We sought the pressure at which the volume per atom of Mg3CdO4 (Pm-3m) reached 10.573 Å³ to within 0.020 Å³, using PBEsol calculations in VASP 6.6.1. The available runs covered 0, 1.5, 3, 4.5 and 6 GPa and no other settings.

We started at 0 GPa, which gave 10.615 Å³. So far the value had been too high. As pressure lowers the volume per atom, the search continued at 1.5 GPa, where the result was 10.515 Å³. The target of 10.573 Å³ fell between the results of two adjacent settings, 0 GPa and 1.5 GPa. Neither was within the tolerance, so the search found no setting. The closest result, 10.615 Å³, came from 0 GPa. A linear estimate placed the target near 0.6 GPa.